The question was which of 9 crystals that contain silicon comes to an effective electron mass of 0.288 mₑ, within 0.020 mₑ. I calculated the effective electron mass one candidate at a time with LDA in GPAW. The geometries come from an earlier relaxation with PBEsol, not from these calculations. The table below lists the band gap of each candidate, taken from earlier calculations.

```
candidate  structure  band gap (eV)
HfSiSn2O8       Immm           2.03
Si2CO6            C2           6.17
Mg2SiSnN4         Pc           2.39
SiGeSn2O8         Pm           1.45
HfSi5N8          I-4           3.33
HfSi2SnO8       Immm           2.51
LiGaSiO4        C2/m           3.50
ZnSiN2          P3m1           0.85
SiO2            Fddd           5.48
```

In earlier results for crystals that contain silicon, the ones with a larger band gap mostly have a larger effective electron mass too, so I picked candidates with that in mind.

1. I started with SiGeSn2O8, whose effective electron mass came out at 0.239 mₑ.
2. Being too low, the result pointed to a crystal with a larger band gap. That was HfSiSn2O8, at 2.03 eV, with a result of 0.302 mₑ.

That matches 0.288 mₑ, so this crystal is the one the search was after.